### Search for a given Debye temperature in crystals that contain vanadium

Question: which of 11 crystals that contain vanadium has a Debye temperature of 432 K, within 20 K? The Debye temperature is calculated with PBEsol in the unnamed code, one candidate at a time. The volume per atom of every candidate is known from earlier calculations and listed below.

```
candidate      structure  volume per atom (Å³)
Li2NbVO6            P4/m                  10.3
Ti2Ta2VN5          P-6m2                   9.8
V2SnC           P6_3/mmc                  13.2
TaV2MoC4            C2/m                   9.7
Nb7V              I4/mmm                  17.0
RbV2O5              Pmmn                  15.4
VWN                  R3m                  11.1
V3Rh5               Amm2                  13.2
Li4TaNbVBiO12         R3                  10.4
V3Mo5              Im-3m                  14.4
HfVMn2           Heusler                  13.3
```

Earlier results for crystals that contain vanadium show that a larger volume per atom mostly goes with a lower Debye temperature, which guides the choice.

Nb7V comes first. Its Debye temperature is 245 K. Since the result falls short of the target, the next candidate is chosen with a smaller volume per atom. This is V3Mo5, with a volume per atom of 14.4 Å³, and its calculation yields 444 K. The result meets the target of 432 K, which ends the search with this crystal.